## Lattice parameter c of InS (I4/mmm) as a function of pressure

We asked at which pressure the lattice parameter c of InS (I4/mmm) reaches 11.420 Å, to within 0.005 Å, and answered this with PET-OMat-S calculations in UPET 0.3.1. The setting can take only the values 0, 0.5, 1 and 1.5 GPa, and no other values were available for the calculations.

At 0 GPa, the first calculation yields 11.457 Å. Our value is too high. We know that pressure usually shortens the lattice parameters, so the next setting to try is 1 GPa, and it yields 11.410 Å. The target therefore lies between the results at 0 GPa and 1 GPa, so the next run is at 0.5 GPa, between the two. It gives 11.433 Å. None of the settings reaches the target of 11.420 Å within the tolerance. It lies between the results for the neighbours 0.5 GPa and 1 GPa. Of these, 1 GPa is closer, giving 11.410 Å, and a straight line between the two results reaches the target at about 0.78 GPa.

To make the procedure easier to follow, the runs described above are listed here in the order they were made.

| pressure (GPa) | c (Å) |
|---|---|
| 0 | 11.457 |
| 1 | 11.410 |
| 0.5 | 11.433 |